The question is at which biaxial strain in the (001) plane the density of ScHf3Ti4Si8 (Pm) reaches 6.18 g/cm³, within 0.01 g/cm³, and PET-OMat-S calculations in UPET are used to find it. Only 0, +0.8, +1.6 and +2.4 % are available as settings for the runs.

The first run, at 0 %, gives 6.39 g/cm³. At this point the result is too high. We know that stretching a crystal usually lowers its density, so the search moves to +0.8 %, and that run gives 6.32 g/cm³. A linear estimate from the last two results points to roughly +2.40 %. Running at +2.4 %, the nearest setting to that, gives 6.17 g/cm³. That falls within the tolerance, so no further runs are needed.